At what biaxial strain in its plane does CdH2O2 (single layer) reach an electron affinity of 1.869 eV, within 0.008 eV? To find out, I run calculations with HSE06@PBE in GPAW 26.7.0. The crystal structures had been relaxed with PBEsol before these calculations. The setup allows runs at -2, -1, 0, +1 and +2 %, with no settings in between or beyond these.

The run at 0 % comes out at 1.827 eV. That is lower than wanted. A second run at +1 %, to find the direction, gives 1.869 eV. That is close enough to the target of 1.869 eV, and the search stops after two runs.